# Lattice parameter a of BaZrO3 (cubic perovskite) as a function of share of Zr replaced by Pb

Calculations with LDA in VASP 6.6.1 are used to find the share of Zr replaced by Pb at which BaZrO3 (cubic perovskite) has a lattice parameter a of 4.164 Å, within 0.005 Å. No settings other than 0, 25, 50, 75 and 100 % can be used for runs.

A first run is made at 25 % and gives 4.179 Å. A second run at 50 % is needed, because the first value is too high and one run gives no direction. It yields 4.200 Å. From a straight line through the two most recent results, the target is expected near 7 %. At 0 %, the closest available setting, 4.161 Å is obtained. This lies within the tolerance of the target, and the search is stopped here.